Among 16 crystals of three elements, one is sought whose longitudinal speed of sound lies within 0.100 km/s of 6.261 km/s. Each candidate is calculated in turn with PBEsol in VASP 6.6.1.

Values of mean nearest-neighbour distance from earlier calculations are given for all candidates in the table below.

| candidate | mean nearest-neighbour distance (Å) |
|---|---|
| SnPb4Se5 (I4/mmm) | 3.0147 |
| HfAl3B8 (P6/mmm) | 1.9525 |
| MgSnN2 (R3m) | 2.0468 |
| Si2As2O (Cmc2_1) | 1.9440 |
| MgNi3C (Pm-3m) | 2.0432 |
| InAgSe2 (P-4m2) | 2.6027 |
| BaSr3Te4 (Pm-3m) | 3.3545 |
| CaZn5O6 (R3) | 1.9877 |
| Ti2AlRu (P4/mmm) | 2.6823 |
| Hg2TeSe (P-4m2) | 2.7157 |
| Zn2SnO4 (spinel) | 2.0178 |
| ZnSnP2 (I-42d) | 2.4011 |
| Mg6SbAs3 (R-3m) | 2.6764 |
| RbAu3Se2 (P-3m1) | 2.6476 |
| As2PN5 (Cm) | 1.7682 |
| Mg4Te3Se (Cm) | 2.6838 |

For crystals of three elements, previous results show that the longitudinal speed of sound is mostly lower where the mean nearest-neighbour distance is larger. The next candidate is chosen with this in mind. Mg6SbAs3 is calculated first, giving a longitudinal speed of sound of 5.126 km/s. The result falls short of the target. The next candidate therefore has a smaller mean nearest-neighbour distance: ZnSnP2 (2.4011 Å), which gives 5.269 km/s. Below target. Next: MgNi3C, smaller mean nearest-neighbour distance (2.0432 Å). Result: 6.514 km/s. Joining the two latest results by a straight line places the target near a mean nearest-neighbour distance of 2.1159 Å. MgSnN2, with 2.0468 Å, is the nearest remaining candidate and yields 6.212 km/s. That identifies the crystal in question, and the search stops here.